Screening crystals of space group P3m1 that contain sulfur for a chosen band gap

The question is which of 14 crystals of space group P3m1 that contain sulfur has a band gap of 3.5 eV. A tolerance of 0.1 eV is allowed. Each candidate is calculated one at a time with r2SCAN in GPAW. Before these calculations, the structures had been relaxed with PBEsol. The mean atomic mass is known for all candidates. The table gives it.

```
candidate   mean atomic mass (u)
Zn2Sn2SeS3                    68
YAgSO                         61
CuInS2                        61
CuSbS2                        62
AlAgS2                        50
CdHg7Te2S6                   123
ZnCd3Se2S2                    78
MgCd2SeS2                     65
YAuSO                         83
Zn3BeSeS3                     48
Cd4SeS3                       78
Mg6SeS5                       32
Zn4SeS3                       55
Zn5HgS6                       60
```

For crystals of space group P3m1 that contain sulfur, mean atomic masses and band gaps mostly move in opposite directions in earlier results. So a higher mean atomic mass points to a smaller band gap. The choice follows this rule.

Zn4SeS3 is calculated first. Its band gap is 2.2 eV. Too low. The next candidate needs a lower mean atomic mass. We take Mg6SeS5, at 32 u. The result is 3.5 eV. This matches the target of 3.5 eV. The crystal sought is found after two runs.